This search looked among 12 crystals that contain lutetium for one with an elastic constant C13 of 47 GPa, within 2 GPa, calculating one candidate after another with SevenNet-0 in SevenNet. Values of the mean nearest-neighbour distance from earlier calculations are given below for all candidates.

| candidate | structure | mean nearest-neighbour distance (Å) |
|---|---|---|
| LuYO2F2 | R3m | 2.290 |
| La2LuScO6 | P3m1 | 2.238 |
| LaLuCO | R3m | 2.425 |
| LuYSc2O6 | R3 | 2.134 |
| LaLuGa2O6 | P4/mmm | 2.075 |
| LaLuPCl | R3m | 2.773 |
| La2LuY3O9 | P3m1 | 2.321 |
| LaLuSc2O6 | P-3m1 | 2.123 |
| LuYO3 | R-3c | 2.187 |
| LuScO3 | P3m1 | 2.158 |
| La2LuYO6 | P3m1 | 2.337 |
| LuAl2GaO6 | R3 | 1.932 |

Previous results for crystals that contain lutetium indicated that the elastic constant C13 mostly fell as the mean nearest-neighbour distance rose, those with a larger mean nearest-neighbour distance having a lower elastic constant C13. The search followed this.

1. The first candidate was LuYO2F2, with an elastic constant C13 of 94 GPa.
2. Since the value exceeded the target, LaLuPCl, with its larger mean nearest-neighbour distance of 2.773 Å, was taken next, giving 47 GPa.

This one fell within the tolerance and was taken as the result of the search for 47 GPa.